The net spin moment per atom of FeCoNi (Amm2) as a function of biaxial strain in the (001) plane

For FeCoNi (Amm2), which biaxial strain in the (001) plane brings the net spin moment per atom to 1.527 μB, give or take 0.005 μB? We find out by running PBEsol in VASP 6.6.1. Only the settings -3, -1.5, 0, +1.5 and +3 % can actually be computed here.

We start at 0 % and get 1.563 μB. This lies above the target. To see which way the value moves, we run at +1.5 % as well and get 1.592 μB. Drawing a straight line through the last two results, we expect the target at about -1.9 %. At -1.5 %, the nearest setting we can use, the result is 1.530 μB. That is within the tolerance, so the search ends here after three runs.